# Adjusting strain along [1-100] under uniaxial stress to reach a target effective hole mass for CdS (wurtzite)

I want the strain along [1-100] under uniaxial stress that brings the effective hole mass of CdS (wurtzite) to 0.498 mₑ, within 0.005 mₑ, and I find it through HSE06 calculations in VASP. Calculations can be run at -0.5, 0, +0.5 and +1 %, but not at values in between or beyond these.

The first run, at 0 %, gives 0.406 mₑ. That is too low, and one run does not tell me which way to go, so I make a second run at +0.5 %. It gives 0.407 mₑ.

The change helped but not enough. Going on to +1 %, I get 0.498 mₑ. The search is complete after three runs, as the result falls within the tolerance.